The aim is to identify the biaxial strain in the (0001) plane for which GaN (wurtzite) exhibits an in-plane stress of 5.8 GPa within 0.6 GPa. The calculations employ PBE as implemented in the unnamed code. Calculations could be carried out only at -1.5, -0.75, +0.75 and +1.5 %.

The first run, at +0.75 %, gives 2.9 GPa. The current value is too low. As more stretching needs more tensile stress, the appropriate next setting is +1.5 %, for which the calculation returned 5.7 GPa. This value lies within the tolerance, and the search therefore ends after two runs.